## Screening crystals that contain strontium for a target elastic constant C13

We look for a crystal with an elastic constant C13 of 46.8 GPa, within 2.0 GPa, among 10 crystals that contain strontium. Each candidate is calculated separately with PBE, using Quantum ESPRESSO 7.5.

Previous calculations supply the volume per atom of all candidates, as shown in the table below.

| candidate | structure | volume per atom (Å³) |
|---|---|---|
| SrMoGeO6 | P312 | 13.74 |
| BaSrSO | P4/mmm | 25.65 |
| SrLi4Te2Br2 | P4/mmm | 30.08 |
| Sr2N | R-3m | 29.86 |
| SrSi2 | I4/mmm | 28.48 |
| Sr2NF | R-3m | 19.32 |
| SrC2 | I4/mmm | 19.25 |
| SrZn2N2 | P-3m1 | 13.78 |
| SrSi2 | CdI2 type | 23.63 |
| Sr4Sb2O | I4/mmm | 31.00 |

Earlier results for crystals that contain strontium show that those with a larger volume per atom mostly have a lower elastic constant C13. This trend guides the choice of the next candidate. The search starts with SrLi4Te2Br2. Its calculated elastic constant C13 is 12.1 GPa. The result lies below the target, so the next choice is Sr2NF, with a smaller volume per atom of 19.32 Å³. This gives 27.6 GPa. To raise the value toward the target, we move to a smaller volume per atom with SrMoGeO6, whose volume per atom is 13.74 Å³. Its result is 46.9 GPa. The result falls within the tolerance, so this crystal is the one sought, found after three runs.